# Finding the pressure at which TiVSi2 (Cmmm) reaches a target lattice parameter a

For TiVSi2 (Cmmm), the pressure giving a lattice parameter a of 3.428 Å within 0.004 Å is located with RPBE calculations in VASP. The accessible settings are limited to 0, 4, 8 and 12 GPa.

Starting at 0 GPa, the result is 3.496 Å. The result is too high. It is known that pressure usually shortens the lattice parameters, which points to 4 GPa. The run at 4 GPa gives 3.471 Å. A linear estimate from the last two runs puts the target at about 10.9 GPa. The nearest setting available is 12 GPa, which gives 3.425 Å. This meets the target within tolerance, which ends the search.

For reference, the complete sequence of runs is tabulated below.

| pressure (GPa) | a (Å) |
|---|---|
| 0 | 3.496 |
| 4 | 3.471 |
| 12 | 3.425 |